Using r2SCAN in the unnamed plane-wave code, we will calculate the effective electron mass of 9 crystals of four elements one by one until we find one at 0.197 mₑ, allowing a deviation of 0.030 mₑ. Before these calculations, the crystal structures had been relaxed with PBEsol. Here is the minimum direct gap of every candidate, taken from earlier calculations:

```
candidate          minimum direct gap (eV)
ZrSiGe2O6 (Pmm2)                       2.7
SrSc2HfO6 (R32)                        3.5
TiSiSn2O8 (P3m1)                       3.7
NaCuH2O2 (C2)                          2.7
SiSn2CO8 (P3m1)                        1.9
Na6WSiO8 (P2)                          3.4
GaInCdO4 (R3m)                         1.2
Ba2TiPbO6 (Fm-3m)                      2.1
Ge4Sn2Te3Se3 (Cm)                      0.4
```

Here a trend helps: among crystals of four elements, a larger minimum direct gap mostly goes with a larger effective electron mass, according to earlier results. This guides which candidate to try next. Starting with Na6WSiO8, the calculation yields 3.596 mₑ. Because the result is too high, we choose GaInCdO4, whose minimum direct gap of 1.2 eV is smaller. Its result is 0.196 mₑ. This crystal matches the target, which ends the search after two runs.